This search asks which of 13 crystals that contain tungsten has a shear modulus of 136.03 GPa, within 4.00 GPa. We calculate the shear modulus with PET-OMat-S in UPET 0.3.1, one candidate at a time. The table below shows the formation energy of each candidate, as found in earlier calculations.

| candidate | structure | formation energy (eV/atom) |
|---|---|---|
| Ru3WGe4 | R3 | -0.12 |
| Cr7W | P2/m | 0.06 |
| W4MoN5 | P-6m2 | -0.25 |
| Al3WN4 | P2/m | -0.71 |
| VWSi | P-62m | -0.28 |
| WMo2N3 | P6_3/mmc | -0.42 |
| Ta4WC5 | Immm | -0.45 |
| WMo3Si4Ge4 | I4mm | -0.23 |
| Hf2WMoN4 | C2/m | -0.85 |
| Co7W3Mo3 | R3m | -0.03 |
| Ta2WC3 | Cmcm | -0.33 |
| TaCo4W | F-43m | -0.10 |
| TaW7 | P-4m2 | 0.08 |

Earlier results for crystals that contain tungsten show that those with a higher formation energy mostly have a lower shear modulus. This guides the choice among the candidates.

1. Cr7W comes first and gives a shear modulus of 118.95 GPa.
2. The result falls short of the target. We pick TaCo4W, with a lower formation energy of -0.10 eV/atom, and obtain 118.62 GPa.
3. The rule of thumb fails for TaCo4W, whose result moves away from the target. Other factors besides the formation energy matter. To raise the value, the next candidate is WMo3Si4Ge4, with a lower formation energy of -0.23 eV/atom. It gives 139.13 GPa.

This crystal reaches the target of 136.03 GPa within the tolerance, and the search stops.